To answer at which pressure the mean nearest-neighbour distance of NbMoSnSe6 (P3m1) reaches 2.609 Å within 0.002 Å, runs with rev-vdW-DF2 in VASP are carried out. Only the settings 0, 2, 4 and 8 GPa were available for the runs.

First, 0 GPa is tried, giving 2.631 Å. It is known that pressure usually brings the atoms closer together. With the present value too high, the next run therefore uses 2 GPa, which yields 2.620 Å. Drawing a straight line through the last two results puts the target at about 4.0 GPa, so the next run is at 4 GPa, the nearest setting available. It gives 2.610 Å. Since this result is close enough to the target of 2.609 Å, the search ends.

In the table below, the runs described above appear in the order in which they were carried out.

```
pressure (GPa),mean nearest-neighbour distance (Å)
0,2.631
2,2.620
4,2.610
```